The 11 crystals of three elements considered here are calculated one at a time with HSE06+D3(BJ) in the unnamed plane-wave code, until one gives a band gap of 1.386 eV within 0.200 eV. All structures used here had first been relaxed with r2SCAN.

The following table gives the known mean atomic mass of every candidate.

```
candidate	mean atomic mass (u)
K3VO4 (I-42m)	29.0
GeSn2N4 (P2_1/m)	52.3
HfGeO4 (P-3m1)	52.5
VCu3O4 (I-42m)	38.2
Na3VO4 (I-42m)	23.0
NbVSe4 (P2_1/c)	76.6
SrZn2P2 (P-3m1)	56.1
AlIn5As6 (Cm)	87.6
CaZn2P2 (P-3m1)	46.6
Hf3Ge3N8 (R-3m)	61.8
WMo2Si6 (C222)	60.5
```

For crystals of three elements, earlier calculations indicate that the band gap is mostly smaller where the mean atomic mass is higher. The selection of candidates follows this trend.

The first candidate is GeSn2N4, with a band gap of 1.899 eV. The result exceeds the target. The next candidate is therefore SrZn2P2, whose mean atomic mass is higher at 56.1 u, and it yields 1.465 eV. That result is within the tolerance, and this crystal is therefore the one sought.